Finding a crystal with a given maximum atomic spin moment among crystals with the Heusler structure

Let us find, among 12 crystals with the Heusler structure, one whose maximum atomic spin moment is 2.70 μB within 0.10 μB. We calculate the candidates one by one with LDA in SIESTA. Before these calculations, the crystal structures had been relaxed with PBEsol. The table below lists the density of states near the Fermi level of each candidate, known from earlier calculations.

<table>
<tr><th>candidate</th><th>DOS within 0.2 eV of the Fermi level (states/eV per atom)</th></tr>
<tr><td>ZrGaCo2</td><td>0.99</td></tr>
<tr><td>MnGaCo2</td><td>0.56</td></tr>
<tr><td>V2MnSi</td><td>1.37</td></tr>
<tr><td>TaMn2Al</td><td>0.80</td></tr>
<tr><td>VCo2Sn</td><td>1.48</td></tr>
<tr><td>ZrCo2Sn</td><td>0.74</td></tr>
<tr><td>Mn2AlW</td><td>0.90</td></tr>
<tr><td>MnRh2Sn</td><td>0.56</td></tr>
<tr><td>GaFeCo2</td><td>0.38</td></tr>
<tr><td>HfCo2Sn</td><td>0.89</td></tr>
<tr><td>CrGaCo2</td><td>1.09</td></tr>
<tr><td>MnNi2Si</td><td>0.70</td></tr>
</table>

Earlier results for crystals with the Heusler structure show that those with a higher density of states near the Fermi level mostly have a smaller maximum atomic spin moment. We use this to guide the choice.

Starting with CrGaCo2, we get 1.62 μB. This is too low, so a crystal with a lower density of states near the Fermi level is chosen next: TaMn2Al, with a density of states near the Fermi level of 0.80 states/eV per atom. It gives 1.12 μB. Contrary to what we expected, TaMn2Al is further from the target. Clearly, more than the density of states near the Fermi level matters. Being below the target, the result points to a lower density of states near the Fermi level. For GaFeCo2 (density of states near the Fermi level 0.38 states/eV per atom), the calculation gave 2.72 μB. This crystal meets the target, and we have found it after three runs.